Searching crystals that contain tin for a given band gap

We're looking among 12 crystals that contain tin for one with a band gap of 1.35 eV, to within 0.20 eV. We work through them one by one, using HSE06 in VASP. For the structures, we started from ones relaxed with PBEsol.

Here's the mean atomic mass of each candidate, which we already know:

```
candidate             mean atomic mass (u)
Au2HgSnSe3S (Cm)                     122.8
ZrSi2SnO8 (I-4m2)                     32.8
Si4Ge5Sn (I-4m2)                      59.4
SiSn3C4 (P-43m)                       54.0
Si2GeSnO8 (I-4m2)                     31.3
SnPb4S5 (I4/mmm)                     110.8
Mg2Sn (antifluorite)                  55.8
La2CoSnO6 (P4/mmm)                    55.1
SnC (zinc blende)                     65.4
ZrSnSe4 (I-4)                         87.6
Cu2ZnSnS4 (I-4)                       54.9
Ba3Sn2B6O16 (P-1)                     35.9
```

So to pick the next candidate, we lean on what earlier results show for crystals that contain tin: those with a higher mean atomic mass mostly have a smaller band gap. Our first calculation is for Si4Ge5Sn, and it gives 0.85 eV. Too low. Next is SiSn3C4, whose mean atomic mass is lower at 54.0 u, and it gives 2.40 eV. The value being too high, the search turns to Mg2Sn, which has a higher mean atomic mass (55.8 u). Its calculated value is 0.18 eV. This is too low. A crystal with a lower mean atomic mass is next. This is Cu2ZnSnS4, with a mean atomic mass of 54.9 u. It gives 1.32 eV. That matches the target of 1.35 eV within the tolerance, so this crystal is the one we wanted.